**Finding the strain along [11-20] under uniaxial stress that gives CdCl2 (R-3m) a chosen minimum direct gap**

The question is which strain along [11-20] under uniaxial stress brings the minimum direct gap of CdCl2 (R-3m) to 4.88 eV, within 0.01 eV. Runs with HSE06@PBE in GPAW 26.7.0 are used to find it. Each crystal structure had first been relaxed using PBE+D3(BJ). Only the settings 0, +0.8, +1.6 and +2.4 % are accessible in the calculations.

The search begins at 0 %, which gives 4.91 eV. The first run was made at an extreme setting. Its result was too high. This left only the settings on one side as candidates. The next choice was +0.8 %, which gave 4.88 eV. The target was 4.88 eV, and this result lies within the tolerance. The search therefore ends.